Solving for strain along [001] under uniaxial stress: the basal-plane phonon-limited resistivity at 300 K of WSi2 (I4/mmm)

Which strain along [001] under uniaxial stress yields a basal-plane phonon-limited resistivity at 300 K of 13.9 μΩ cm (within 0.3 μΩ cm) for WSi2 (I4/mmm)? We answer with PBEsol calculations in the unnamed code. Runs are possible at -1.5, 0, +1.5 and +3 %, and at no other setting.

We begin with 0 %. The result is 12.2 μΩ cm. Since the value is too low and the direction unknown, we add a run at +1.5 %. It returns 14.0 μΩ cm. The result meets the target 13.9 μΩ cm within the tolerance, and we stop here after two runs. Interpolating between the runs, exactly 13.9 μΩ cm would occur at about +1.42 %.